Memo: strain along [100] under uniaxial stress needed to reach a target band gap for ScAlO3 (Cm)

To find the strain along [100] under uniaxial stress that brings the band gap of ScAlO3 (Cm) to 3.26 eV (within 0.01 eV), a series of PBEsol calculations was run in the unnamed plane-wave code. Runs are available only at -2.4, -1.6, -0.8 and 0 %.

A first calculation at 0 % returns 3.19 eV. Run one was made at the end of the range and returned too low a value. That leaves settings on one side only. -0.8 % comes next and gives 3.22 eV. On a linear estimate the target lies at about -1.87 %. Running at the nearest available setting, -1.6 %, yields 3.26 eV. That is within tolerance of the target, so the search stops here.